In this exercise, we search 12 crystals of three elements for one with a minimum direct gap of 1.374 eV, to within 0.090 eV. Each candidate is calculated separately with HSE03 in VASP. For the geometry, we used structures that had already been relaxed with PBE+D3(BJ).

Before starting, here is the mean atomic mass of every candidate:

```
candidate  structure  mean atomic mass (u)
WMoSe4         P-6m2                    99
MoSeS            R3m                    69
SnSeS         P2_1/m                    77
NbBiBr8         C2/m                    94
WMoS4             Pm                    68
LaTaCl8           P2                    60
HfNCl           Pmmn                    76
YTaCl8            P2                    55
TaVSe5            Pm                    90
HgSnS3           R-3                    83
NbBiCl8         C2/m                    59
ScTaCl8           P2                    51
```

Earlier results tell us something useful here: among crystals of three elements, the minimum direct gap is mostly smaller when the mean atomic mass is higher. The choice of candidates follows this trend.

Our first run is for MoSeS, which gives 1.984 eV. That is too high, so the next candidate should have a higher mean atomic mass: HgSnS3, with 83 u. It gives 1.258 eV. The last two results, joined by a straight line, point to a mean atomic mass of about 81 u. Among those left, SnSeS is closest at 77 u. It gives 1.401 eV. This is within the tolerance, so this crystal is the one we were looking for.